To find a crystal with a bulk modulus of 60 GPa, within 5 GPa, among 8 crystals that contain indium, we calculate the bulk modulus of the candidates one by one, with optB86b-vdW in VASP 6.6.1.

From earlier calculations we already know the volume per atom of every candidate. They are collected here.

```
candidate           volume per atom (Å³)
InN (zinc blende)                  15.82
InSb (zinc blende)                 35.57
GaInSb2 (P-4m2)                    32.36
InN (rock salt)                    12.81
InAs (zinc blende)                 28.99
ScIn3 (Cu3Au type)                 22.66
Sc2InN3 (P-3m1)                    11.82
In4PN3 (P-43m)                     18.05
```

For crystals that contain indium, earlier results suggest that where the volume per atom is larger, the bulk modulus is mostly lower. That points us toward the next candidate. The first candidate is InN (zinc blende), and its bulk modulus comes out as 128 GPa. That is too high, so we turn to a crystal with a larger volume per atom: InAs, whose volume per atom is 28.99 Å³. It gives 51 GPa. The result falls short of the target. Next comes ScIn3, with a smaller volume per atom of 22.66 Å³, and it gives 61 GPa. The search is complete after three runs, since this crystal meets the requirement.